Among 13 crystals of space group Cmmm, the search looks for one with a minimum direct gap of 3.56 eV (within 0.10 eV). Each candidate is calculated separately with TPSS in VASP. The calculations use structures that had first been relaxed with PBEsol. The search uses the mean atomic mass of each candidate, already known and given in this table.

```
candidate   mean atomic mass (u)
VInO4                      38.29
W2MoO9                     50.64
Ba2SrZr3O9                 52.00
NaLiTa2O6                  48.78
NbSbO4                     46.44
SnTeO4                     51.72
KLiTa2O6                   50.39
TaBiO4                     75.65
Ba2SrHf3O9                 69.45
GeSnO4                     42.56
GeTeO4                     44.04
SnSiO4                     35.13
SiTeO4                     36.61
```

The choice of candidates is guided by earlier results for crystals of space group Cmmm. In these, a higher mean atomic mass has mostly come with a larger minimum direct gap. For the first candidate, GeTeO4, the calculation gives 1.70 eV. That is below the target. The next candidate therefore has a higher mean atomic mass: Ba2SrHf3O9, at 69.45 u, which gives 3.99 eV. To bring the result down, the search picks a crystal with a lower mean atomic mass: Ba2SrZr3O9 (52.00 u). It gives 3.62 eV. This crystal meets the target of 3.56 eV, which ends the search.